This run series determines the strain along [001] under uniaxial stress at which the volume per atom of Cs2LiYCl6 (Fm-3m) reaches 29.75 Å³, within 0.01 Å³. Each run is a PBE calculation in VASP. Calculations are restricted to the settings -2.4, -1.6, -0.8 and 0 %.

The starting setting is 0 %. The calculated value there is 29.88 Å³. The current value is too high. It is known that stretching a crystal usually gives it more volume. The search therefore moves to -0.8 %, which gives 29.83 Å³.

Fitting a straight line to the last two runs gives an estimate of -2.08 %. The run is made at -2.4 %, the nearest available setting. The result is 29.75 Å³. The result matches the target of 29.75 Å³ within the tolerance. No further runs are needed.